In this section I look among 10 crystals of space group R-3m that contain arsenic for one whose elastic constant C44 is 8 GPa, to within 2 GPa. Each candidate was calculated in turn with MACE-MPA-0, using MACE. I begin with the formation energy of the candidates, known from earlier calculations and given in the table below.

\begin{tabular}{lr}
\hline
candidate & formation energy (eV/atom) \\
\hline
In2AsP & -0.017 \\
Mg6Sb3As & -0.316 \\
Cd6Sb3As & 0.092 \\
CaAg4As2 & -0.295 \\
Ce2AsP & -1.455 \\
Lu2BiAs & -1.088 \\
Cd2AsI & -0.263 \\
Sc2AsS & -1.642 \\
Sc2AsSe & -1.541 \\
Sc2AsO & -2.026 \\
\hline
\end{tabular}

For crystals of space group R-3m that contain arsenic, previous results indicate that the elastic constant C44 is mostly lower when the formation energy is higher. This tells me which candidate to take next.

I began with CaAg4As2, for which the elastic constant C44 comes out as 19 GPa.

As the value is too high, I went on to In2AsP, whose formation energy of -0.017 eV/atom is higher. The calculation gives 37 GPa.

Against the tendency I had assumed, In2AsP moves the value away from the target. This shows that the formation energy does not determine everything. The search continues. As the value is too high, I went on to Cd6Sb3As, whose formation energy of 0.092 eV/atom is higher. The calculation gives 7 GPa.

This is the crystal I was looking for, so the search ends here, after three runs.